For ZrTi3Nb2N6 (P3m1), the pressure is varied until the lattice parameter c comes to 15.06 Å within 0.01 Å. Runs use Quantum ESPRESSO 7.5 with PBE. Runs are possible only at 0, 4, 8 and 12 GPa.

Starting at 0 GPa, the result is 15.24 Å. It is known that pressure usually shortens the lattice parameters. As the value so far is too high, 4 GPa is chosen next and yields 15.18 Å. From a straight line through the last two results, the target lies near 12.0 GPa. At 12 GPa, the closest available setting, the result is 15.06 Å. This meets the target 15.06 Å within the tolerance. The search ends here, after three runs.

All runs from the steps above are collected here in the order of execution.

```
pressure (GPa)  c (Å)
0               15.24
4               15.18
12              15.06
```